## A search among crystals of space group P6/mmm for a chosen bulk modulus

I searched 12 crystals of space group P6/mmm for a bulk modulus of 138.77 GPa, allowing 10.00 GPa. The calculations were made with PBEsol in SIESTA 5.4.2, one candidate after another.

As a starting point, here are the mean nearest-neighbour distances of the candidates from earlier calculations.

| candidate | mean nearest-neighbour distance (Å) |
|---|---|
| LiZnC12 | 1.6534 |
| WB2 | 1.9668 |
| CdCu5 | 2.4745 |
| YH2Cl | 2.2929 |
| Mg2Bi | 3.0930 |
| WO3 | 1.9063 |
| InBi2 | 3.2759 |
| TaB2 | 1.9992 |
| TlBi2 | 3.3022 |
| VB2 | 1.9152 |
| BaSb2 | 3.2377 |
| ScH2Cl | 2.1280 |

In earlier results for crystals of space group P6/mmm, the mean nearest-neighbour distances and bulk moduli mostly move in opposite directions, a larger mean nearest-neighbour distance going with a lower bulk modulus. I used this when choosing among the candidates.

The first calculation, for InBi2, gave 48.58 GPa. Since this falls short of the target, I turned to a crystal with a smaller mean nearest-neighbour distance, namely Mg2Bi (3.0930 Å), and obtained 40.20 GPa. With Mg2Bi the result moved the wrong way, contrary to expectation from the mean nearest-neighbour distance. Other factors evidently play a part, and I carried on with the search. As the value was too low, I moved to CdCu5, whose mean nearest-neighbour distance of 2.4745 Å is smaller. It gave 137.19 GPa. The search can stop here, as this crystal matches the target value, 138.77 GPa.